# ZrO2 (P2_1/c): setting the density through the choice of strain along [100] under uniaxial stress

The question is at which strain along [100] under uniaxial stress the density of ZrO2 (P2_1/c) reaches 5.87 g/cm³, within 0.01 g/cm³. I approached it with PBEsol calculations in the unnamed plane-wave code. No settings other than -2.4, -1.2, 0, +1.2 and +2.4 % can be used for the runs.

At -2.4 %, the calculation gives 5.94 g/cm³. Because stretching a crystal usually lowers its density, and the current value is too high, the appropriate next step is -1.2 %. The run there gives 5.90 g/cm³. A straight line through the last two runs reaches the target at about -0.3 %. The nearest available setting is 0 %, which gave 5.87 g/cm³. With the result inside the tolerance, the search stops at this point.